Crystals of four elements: selection by minimum direct gap

Which of 13 crystals of four elements has a minimum direct gap of 0.52 eV, within 0.10 eV? Candidates are calculated one by one with SCAN in VASP 6.6.1. Known mean atomic mass for each candidate:

| candidate | structure | mean atomic mass (u) |
|---|---|---|
| Sc3Al3Ga2N8 | Pm | 29.2 |
| MgZrTiO5 | Amm2 | 30.4 |
| HfTiPb2O6 | P4mm | 73.7 |
| Cs2AgBiBr6 | Fm-3m | 106.2 |
| LuScAl2O6 | P2_1/c | 37.0 |
| SrCaZr2O6 | Fm-3m | 40.6 |
| Al3Ga2In3N8 | Pm | 42.3 |
| SrAl2SnO6 | I-42m | 35.6 |
| ZrTiPb2O6 | Pmm2 | 64.9 |
| GaIn2SbP2 | Imm2 | 80.5 |
| YSc3AlN5 | Cm | 32.1 |
| AlGaIn2Sb4 | P-4m2 | 101.7 |
| SnPbSeS | R3m | 109.2 |

For crystals of four elements, a higher mean atomic mass has mostly gone with a smaller minimum direct gap in earlier results. That trend steers the selection.

Starting with SrAl2SnO6, the minimum direct gap comes out as 1.39 eV.

The result is above target, so ZrTiPb2O6, with a higher mean atomic mass of 64.9 u, is next. It gives 2.76 eV.

ZrTiPb2O6 goes the wrong way. Mean atomic mass alone does not decide the outcome. Result too high. Next candidate Cs2AgBiBr6, mean atomic mass 106.2 u, higher than before. Result 2.51 eV.

This is too high, so a crystal with a higher mean atomic mass comes next: SnPbSeS, whose mean atomic mass is 109.2 u. It gives 0.45 eV.

That matches the target of 0.52 eV, so this crystal is the answer. Search closed after four runs.